Picking one of the crystals of space group P4/mmm by its longitudinal speed of sound

The goal is to find which of 14 crystals of space group P4/mmm has a longitudinal speed of sound of 7.644 km/s, within 0.100 km/s. The longitudinal speed of sound is calculated with PET-OMat-S in UPET 0.3.1, one candidate at a time. Earlier calculations give the mean nearest-neighbour distance for every candidate. We collect them in the following table.

| candidate | mean nearest-neighbour distance (Å) |
|---|---|
| MnSi2 | 2.350 |
| MgCdO2 | 2.286 |
| Al4CoPtRu2 | 2.562 |
| TiAl2Ag | 2.813 |
| K2RuMoO6 | 2.102 |
| Ti2TaRu4W | 2.696 |
| InNi2Au | 2.712 |
| Fe6PdPt | 2.635 |
| Fe6CoNi | 2.461 |
| NiRuSi4 | 2.383 |
| Mg3SnTe2S2 | 2.763 |
| Mn3FeNi4 | 2.514 |
| Al4CuIr5 | 2.574 |
| InCu2Au | 2.774 |

The choice of candidate follows earlier results. For crystals of space group P4/mmm, the longitudinal speed of sound mostly falls as the mean nearest-neighbour distance rises.

The first crystal to be calculated is TiAl2Ag. It gives 5.798 km/s.

Since the value is too low, the search moves to a smaller mean nearest-neighbour distance. The next candidate is Mn3FeNi4, with 2.514 Å. It gives 5.276 km/s.

Against the rule of thumb, Mn3FeNi4 moved the result away from the target. This shows that the mean nearest-neighbour distance is not all that counts. The search is not finished yet. Since the value is too low, the search moves to a smaller mean nearest-neighbour distance. The next candidate is MgCdO2, with 2.286 Å. It gives 6.128 km/s.

The value lies below the target. A crystal with a smaller mean nearest-neighbour distance is therefore next. This is K2RuMoO6, at 2.102 Å. The result is 7.616 km/s.

The target of 7.644 km/s is met within the tolerance. The search over crystals took four runs.